The task is to find, among 11 crystals that contain titanium, one whose longitudinal speed of sound equals 6.64 km/s within 0.20 km/s. Each candidate is calculated in turn with UPET 0.3.1 at the PET-OMAD-S level.

The candidates are listed below together with their known mean atomic mass.

```
candidate          mean atomic mass (u)
TiAl3WSn (Fdd2)                      72
TiNb3C4 (Pm-3m)                      47
Ti3CN2 (P-3m1)                       31
Hf2TiNbN4 (R3m)                      69
TiWC (P3m1)                          81
Ti3TaSi4 (Pmmm)                      55
TiCdBi2 (R3m)                       145
SrTiGa2Pt2 (Imm2)                   111
ZrTiSiGe (Pm)                        60
TiAl (P-3m1)                         37
ZrTiPd2Si4 (Pm)                      58
```

Among crystals that contain titanium, those with a higher mean atomic mass have mostly been found to have a lower longitudinal speed of sound. The choice is guided accordingly.

The first crystal calculated is ZrTiSiGe, with a longitudinal speed of sound of 6.32 km/s. The value falls short of the target. Next, Ti3TaSi4 is chosen for its lower mean atomic mass (55 u), and 5.77 km/s is obtained. For Ti3TaSi4, the rule of thumb fails, as the result departs from the target. Other factors besides the mean atomic mass must play a part, and the search proceeds. Since the result is too low, a lower mean atomic mass is required. The candidate TiAl (37 u) gives 6.64 km/s. The search is ended here, since this crystal is the one sought. It was found after three runs.